Using LDA in CP2K, candidates from 8 films with (010) faces that contain oxygen are calculated one after the other until one has an ionisation energy within 0.080 eV of 4.830 eV. For the structures, a prior r2SCAN relaxation was used. Known band gaps of the candidates, taken from earlier calculations:

```
candidate     crystal structure    film  band gap (eV)
ScOF(010)                P2_1/c   5.1 Å            2.8
LaCO(010)                  C2/m   7.9 Å            2.8
V2O5(010)                  Pmmn  11.7 Å            1.1
Ti2N2O(010)                  Cc   7.7 Å            1.6
V2Mn2O7(010)               C2/m  12.8 Å            0.4
MgZnO2(010)                  Cm   8.2 Å            2.0
In2O3(010)                 Pbcn  11.1 Å            0.3
MgCd3O4(010)               Amm2  12.9 Å            0.6
```

Guiding the choice: in earlier results for films with (010) faces that contain oxygen, those with a larger band gap mostly had a lower ionisation energy.

Starting with Ti2N2O(010), the result is 6.625 eV. Above target, so the next pick is LaCO(010), whose band gap, 2.8 eV, is larger. Result: 4.782 eV. This is the crystal we were looking for, so the search stops here.